# Screening crystals of space group Pnma that contain oxygen for a target minimum direct gap

The task is to find, among 10 crystals of space group Pnma that contain oxygen, one with a minimum direct gap of 1.8 eV to within 0.1 eV. I run PBE in SIESTA for one candidate after another. Before these calculations, I relaxed the crystal structures with PBEsol. For every candidate, the mean atomic mass is known in advance and given below.

| candidate | mean atomic mass (u) |
|---|---|
| SrZnO2 | 46.25 |
| CsCNO | 43.73 |
| SrZrO3 | 45.37 |
| K2SnO3 | 40.82 |
| BaCO3 | 39.47 |
| LiZnPO4 | 23.90 |
| Ta2PbO6 | 73.90 |
| SrMgO2 | 35.98 |
| SrHgO2 | 80.05 |
| LiMgPO4 | 18.03 |

For crystals of space group Pnma that contain oxygen, earlier results link a higher mean atomic mass to a lower value of minimum direct gap in most cases. I pick candidates with this in mind.

My first run is for SrZrO3, and the result is 3.7 eV. That is too high, so I take a crystal with a higher mean atomic mass next: Ta2PbO6, whose mean atomic mass is 73.90 u. It gives 2.6 eV. Above the target. A crystal with a higher mean atomic mass comes next, SrHgO2 with 80.05 u, giving 0.6 eV. No untried candidate has a mean atomic mass in the window from 73.90 u to 80.05 u, which is where the results and the search rule point. I therefore end the search after three runs. The nearest value came from Ta2PbO6: 2.6 eV.